Among 8 crystals that contain germanium, we search for one with a mean nearest-neighbour distance of 1.964 Å, within 0.030 Å. Candidates are calculated one at a time with PBE in VASP.

The mean atomic mass of each candidate is already known:

```
candidate,structure,mean atomic mass (u)
Pd6SiGe2,P3,90.2
Rb2PtGe2,P-3m1,102.3
Ru2SiGe,P2_1,75.7
GeO2,P4_2/mnm,34.9
Si4Ge3Sn3,Imm2,68.6
CoNi3Si2Ge2,Pm,54.6
ZrHfGeSnO8,I-4,49.1
Hf2Ge2PI,P4mm,110.0
```

In crystals that contain germanium, earlier results link a higher mean atomic mass mostly to a larger mean nearest-neighbour distance. This trend guides which candidate comes next. We start with Rb2PtGe2, which gives 2.793 Å. The value is above the target. A candidate with a lower mean atomic mass, GeO2 at 34.9 u, gives 1.901 Å. Too low, so we move to a higher mean atomic mass: CoNi3Si2Ge2, with 54.6 u, gives 2.309 Å. To lower the result, ZrHfGeSnO8 is chosen for its lower mean atomic mass of 49.1 u. It gives 1.944 Å. This lies within tolerance, so this crystal is the one sought.